Here the question is at which share of Se replaced by S the lattice parameter b of ZrHfSnSe6 (single layer) comes to 18.9549 Å (within 0.0300 Å). Calculations with PBEsol in GPAW provide the answer. Runs are available at 0, 16.7, 66.7, 83.3 and 100 % and at no other settings.

A first run at 83.3 % returns 19.0685 Å. This is too high. We needed a second point to see which direction helps and chose 16.7 %, which gives 19.5699 Å. The linear estimate based on the last two runs is about 98 %. Running at 100 %, the nearest setting on offer, gives 18.9579 Å. That result lies within the tolerance, and no further runs were needed. The search took three runs in total.